Ionisation energy across films that contain gallium: search for a target value

Using Quantum ESPRESSO with PBEsol, candidates from 10 films that contain gallium are calculated one by one until one has an ionisation energy of 4.540 eV within 0.080 eV.

Earlier calculations give the band gap of each candidate:

| candidate | crystal structure | film | band gap (eV) |
|---|---|---|---|
| Sc4Al2Ga3N9(10-10) | – | 8 Å, Al at the surface | 0.6 |
| Al2GaN3(110) | – | 9 Å, Ga at the surface | 0.4 |
| GaIn3P4(010) | Cm | 6.1 Å | 1.1 |
| AlGa3O6(100) | – | 12 Å, Al at the surface | 2.6 |
| GaAl3N4(010) | Cm | 4.7 Å | 1.8 |
| Ga3In2As5(100) | C2 | 13.8 Å | 0.8 |
| Al3Ga2Sb4As(11-20) | R3m | 8.6 Å | 0.7 |
| ScGaO3(100) | C2/m | 6.3 Å | 3.7 |
| Ga4InSb5(11-20) | R3m | 4.4 Å | 0.9 |
| MgGaInO4(11-20) | R3m | 6.7 Å | 1.8 |

Guiding the choice is a trend from earlier results for films that contain gallium: those with a larger band gap mostly have a higher ionisation energy. The first candidate is Al3Ga2Sb4As(11-20), and its ionisation energy comes out as 4.830 eV. Too high. Turning to a smaller band gap, the next candidate is Al2GaN3(110) (0.4 eV), which gives 4.584 eV. That matches the target of 4.540 eV, so this is the crystal the search was looking for. Total: two runs.